**The surface energy of films with (11-20) faces and the choice of a candidate**

Here the task is to find, among 13 films with (11-20) faces, a crystal with a surface energy of 1.7 J/m², within 0.1 J/m². The surface energy is calculated in the unnamed plane-wave code with r2SCAN, candidate by candidate.

The mean nearest-neighbour distance of every candidate is known from previous calculations and is collected in the following table.

| candidate | crystal structure | film | mean nearest-neighbour distance (Å) |
|---|---|---|---|
| Al4GaSb5(11-20) | R3m | 4.3 Å | 2.610 |
| CoAs2O6(11-20) | P-31m | 4.8 Å | 1.766 |
| Sc2O3(11-20) | P-3m1 | 10.1 Å | 2.022 |
| ZrV2CN2(11-20) | P3m1 | 4.5 Å | 1.997 |
| Ga4SbAsP2(11-20) | R3m | 6.1 Å | 2.393 |
| CsCd4As3(11-20) | R-3m | 6.7 Å | 2.784 |
| InCdSbS(11-20) | R3m | 4.4 Å | 2.560 |
| Al3InSb3As(11-20) | R3m | 8.7 Å | 2.576 |
| TiWC2(11-20) | P-6m2 | 3.6 Å | 2.029 |
| Al5SbAs3P(11-20) | R3m | 6.1 Å | 2.431 |
| HfVN2(11-20) | P-6m2 | 8.8 Å | 2.042 |
| MoGeO2(11-20) | R-3m | 8.4 Å | 2.046 |
| ScTlS2(11-20) | P6_3/mmc | 5.6 Å | 2.604 |

Among films with (11-20) faces, a larger mean nearest-neighbour distance has mostly gone together with a lower surface energy in earlier results, and the choice of candidates follows this trend.

InCdSbS(11-20) is taken first, with a result of 0.3 J/m². The value falls short of the target, so the search moves to a smaller mean nearest-neighbour distance, taking ZrV2CN2(11-20) (1.997 Å). Its result is 2.5 J/m². This is too high, so a crystal with a larger mean nearest-neighbour distance comes next: Ga4SbAsP2(11-20), with a mean nearest-neighbour distance of 2.393 Å. It gives 0.7 J/m². To raise the value, a crystal with a smaller mean nearest-neighbour distance is needed. Sc2O3(11-20), with 2.022 Å, gives 1.7 J/m². With this result the search is complete after four runs, and this crystal is the one sought.